Calculations with LDA in SIESTA search 10 crystals that contain silicon for an effective hole mass of 0.51 mₑ, within 0.05 mₑ, one candidate at a time.

Earlier calculations give the minimum direct gap of each candidate, as the table below lists.

| candidate | minimum direct gap (eV) |
|---|---|
| ZnSiN2 (R-3m) | 3.05 |
| HfSiGe2O8 (Cmm2) | 2.11 |
| SiSnC2 (P-6m2) | 0.62 |
| SiGe2SnO8 (Cmm2) | 1.51 |
| Mg2SiGeN4 (Pc) | 3.85 |
| HfSiO4 (Cmmm) | 1.67 |
| Y2Ni2SiTe (R3m) | 0.75 |
| SiGeO4 (Cmmm) | 2.93 |
| HfSi3C4 (P3m1) | 0.88 |
| SnSiO4 (P2_1/c) | 1.93 |

Among crystals that contain silicon, a larger minimum direct gap mostly goes with a larger effective hole mass, as earlier results show. The search uses this to pick candidates.

The search starts with SnSiO4, whose effective hole mass comes out at 1.47 mₑ. That is too high, so the next candidate has a smaller minimum direct gap: SiSnC2, at 0.62 eV. It gives 0.52 mₑ. This crystal is the one the search looks for, so the search ends.